The aim is the strain along [010] under uniaxial stress at which Ta2Ni5Pd5 (Pmmm) has a mean nearest-neighbour distance of 2.6497 Å (tolerance 0.0006 Å). Runs were done with EAM in LAMMPS 22 Jul 2025. Only -3, -2, -1 and 0 % can be run, and nothing in between.

A first run at -1 % yields 2.6426 Å. Below the target, and one run cannot tell which way to move. At -2 %: 2.6476 Å. The change was in the right direction but too small. A run at -3 % gives 2.6493 Å. That is within the tolerance of the target, so the search stops here after three runs.